Among 9 crystals of the Cu3Au type, the goal is a longitudinal speed of sound of 4.3 km/s, within 0.1 km/s. Candidates are calculated individually with PBE using VASP.

From earlier calculations, the mean nearest-neighbour distance of each candidate is already known:

| candidate | mean nearest-neighbour distance (Å) |
|---|---|
| FePd3 | 2.749 |
| TaRu3 | 2.756 |
| MgPd3 | 2.805 |
| AgPd3 | 2.819 |
| YSn3 | 3.341 |
| FeNi3 | 2.505 |
| Co3Tc | 2.522 |
| FePt3 | 2.763 |
| PtRu3 | 2.717 |

To choose the next candidate, it helps that for crystals of the Cu3Au type a larger mean nearest-neighbour distance has mostly gone with a lower longitudinal speed of sound in earlier results.

1. The first candidate is Co3Tc, with a longitudinal speed of sound of 6.6 km/s.
2. Since the result is too high, I moved to a crystal with a larger mean nearest-neighbour distance, namely AgPd3 (2.819 Å), which gives 4.3 km/s.

With this result the crystal counts as a match for 4.3 km/s, and no further candidates need to be checked.